## Matching a required net spin moment per atom within crystals of space group P-4m2

This entry records a search among 10 crystals of space group P-4m2 for one with a net spin moment per atom of 0.457 μB, within 0.050 μB. Candidates are calculated one after another with r2SCAN+rVV10, using VASP 6.6.1. The crystal structures were relaxed beforehand with PBEsol. Earlier calculations give the following density of states near the Fermi level for the candidates:

```
candidate	DOS within 0.2 eV of the Fermi level (states/eV per atom)
FeCo3Ni3Pd	0.869
La2CoCuSb4	0.436
FeCo2Ni4Pd	0.761
Li2VSe2	0.284
Ca2FeMoSi2	0.473
AlFeCu3Pd3	0.524
CrCuTe2	0.450
MnFeCo2Ni4	0.660
MnFeNi3Pt3	0.462
Fe2Co3Ni3	0.635
```

Earlier results for crystals of space group P-4m2 show that those with a higher density of states near the Fermi level mostly have a larger net spin moment per atom, which guides the choice of candidate. Starting with MnFeCo2Ni4, the result is 1.539 μB. Since this lies above the target, the next candidate is La2CoCuSb4, with a lower density of states near the Fermi level of 0.436 states/eV per atom. It gives 0.236 μB. On a linear estimate, the target corresponds to a density of states near the Fermi level near 0.474 states/eV per atom. Among the remaining crystals Ca2FeMoSi2 is closest, at 0.473 states/eV per atom, and its result is 0.372 μB. A straight line through the last two results puts the target at a density of states near the Fermi level of about 0.496 states/eV per atom. Of the candidates left, AlFeCu3Pd3 comes nearest (0.524 states/eV per atom), and it gives 0.474 μB. This is the crystal being sought, so the search ends here.